Problem: for ZrHfSi2O8 (I-4m2), which pressure brings the mean nearest-neighbour distance to 1.6971 Å within 0.0010 Å? Each trial is an r2SCAN calculation in the unnamed plane-wave code. We may compute the crystal at 0, 3, 6 and 12 GPa and at no other setting.

At 3 GPa, the first run gives 1.7009 Å. The value is too high. We know that pressure usually brings the atoms closer together, so 12 GPa is the setting to try, and it yields 1.6842 Å.

A straight line through the last two runs reaches the target at about 5.0 GPa. The nearest available setting is 6 GPa, which gives 1.6951 Å. The search ends without a match: 3 GPa and 6 GPa are neighbouring settings whose results bracket 1.6971 Å, yet both miss the tolerance. Closest is 6 GPa (1.6951 Å). Linear interpolation places 1.6971 Å at about 5.0 GPa.